# Dependence of the in-plane stress of Si11C (Pm) on the biaxial strain in the (001) plane

Calculations with MACE-MPA-0, performed in MACE, are used to find the biaxial strain in the (001) plane at which Si11C (Pm) has an in-plane stress of 1.0 GPa, allowing a deviation of 0.2 GPa. Calculations are available only at the settings -1, -0.5, +0.5 and +1 %.

The initial run is made at +1 % and gives 1.7 GPa. The value so far is too high. Since more stretching needs more tensile stress, the next run used -0.5 %, which gave -0.9 GPa. A straight line through the last two runs reaches the target at about +0.60 %. The nearest available setting is +0.5 %, which gives 0.9 GPa. The result falls within the tolerance, which ends the search after three runs.